# A search over strain along [100] under uniaxial stress for the wanted band gap of ThGeO4 (I4_1/amd)

Take ThGeO4 (I4_1/amd). We change its strain along [100] under uniaxial stress until the band gap is 3.844 eV, within 0.010 eV. The calculations are PBEsol, done in the unnamed plane-wave code. Nothing between the listed points is computed. The available settings are -3, -2, -1 and 0 %.

At 0 %, the first run gives 3.899 eV.
With the extreme setting yielding an excessive value in the first run, the remaining candidates all lie on a single side. The subsequent calculation at −2 % returns 3.775 eV.
Draw a straight line through the last two runs. It hits the target at about −0.9 %. The nearest setting we can use is −1 %, and it gives 3.840 eV.
That is close enough to the target. The search took three runs.

The table below lists every run described so far. They appear in the order in which they were done.

```
strain (%)  band gap (eV)
0                   3.899
−2                  3.775
−1                  3.840
```